The task is to find, among 14 crystals that contain chlorine, a crystal whose volume per atom is 18.82 Å³, to within 0.50 Å³. Each candidate is calculated in turn with PET-MAD-S 1.6+D3(BJ) in UPET 0.3.1.

The following table lists the candidates together with their mean atomic mass, which is already known.

| candidate | mean atomic mass (u) |
|---|---|
| Ga2Te2ICl (P2/m) | 92.83 |
| CuCl (wurtzite) | 49.50 |
| Bi4AsTe4Cl (C2/m) | 145.67 |
| Sr2H2BrCl (P4mm) | 48.77 |
| MgCl2 (R-3m) | 31.74 |
| Cs2AgBiCl6 (I4/mmm) | 79.54 |
| Rb2Ca2BrCl5 (Cmmm) | 50.82 |
| LaBrCl2 (Pm) | 72.43 |
| Ti2AsPCl2 (Pm) | 45.42 |
| NbS2Cl2 (C2/m) | 45.59 |
| HfTiBrCl7 (P1) | 55.44 |
| KClO3 (P2_1/m) | 24.51 |
| HCl (Cmc2_1) | 18.23 |
| Nb2Br3Cl5 (P1) | 60.28 |

For crystals that contain chlorine, a higher mean atomic mass has mostly gone together with a larger volume per atom in earlier results. We use this to decide which candidate to try.

Our first choice is Ga2Te2ICl, and its volume per atom turns out to be 31.90 Å³.

This is above the target. A lower mean atomic mass should help. HCl has a mean atomic mass of 18.23 u, and its result is 18.33 Å³.

This matches the target within the tolerance, so this crystal is the one we were looking for.